# Searching crystals that contain sodium for a wanted band gap

Among 10 crystals that contain sodium, I'm looking for one whose band gap comes to 1.43 eV, within 0.20 eV. Method: rev-vdW-DF2 in CP2K 2026.2, one candidate per run. The crystal structures were relaxed with r2SCAN beforehand.

Known mean atomic mass for all candidates:

\begin{tabular}{lr}
\hline
candidate & mean atomic mass (u) \\
\hline
Na2MoO4 (spinel) & 29.42 \\
NaCO2 (P2\_1/c) & 16.75 \\
Na3BN2 (P2\_1/c) & 17.97 \\
Ba3NaN (P6\_3/mmc) & 89.80 \\
NaMgF3 (Pnma) & 20.86 \\
NaSbF4 (R-3m) & 36.79 \\
Ba6Na2PN (P-3m1) & 91.49 \\
Ba3NaP (P6\_3/mmc) & 93.19 \\
NaAsF4 (R-3m) & 28.98 \\
NaTaN2 (R-3m) & 57.99 \\
\hline
\end{tabular}

Among crystals that contain sodium, a higher mean atomic mass has mostly gone with a smaller band gap in earlier results, so the search uses that as a guide. First candidate: Ba3NaP. Its band gap comes out at 0.00 eV. Too low. Going to a lower mean atomic mass, I picked NaTaN2 (57.99 u), which gives 1.43 eV. This crystal fits the target of 1.43 eV. The search ends here.